### Dependence of the lattice parameter a of In5AgTe8 (C2) on pressure

We sought the pressure at which the lattice parameter a of In5AgTe8 (C2) reaches 8.6851 Å within 0.0100 Å, using PBEsol calculations in VASP. Calculations are available only at the following settings: 0, 1, 2 and 3 GPa.

An initial calculation at 0 GPa yields 8.7846 Å. Because pressure usually shortens the lattice parameters, a value that is too high indicates on which side the target lies. The next run was therefore made at 1 GPa and yielded 8.6827 Å.

With the target of 8.6851 Å reproduced within the tolerance, the search is complete. The exact target of 8.6851 Å corresponds, by interpolation between the runs, to about 0.98 GPa.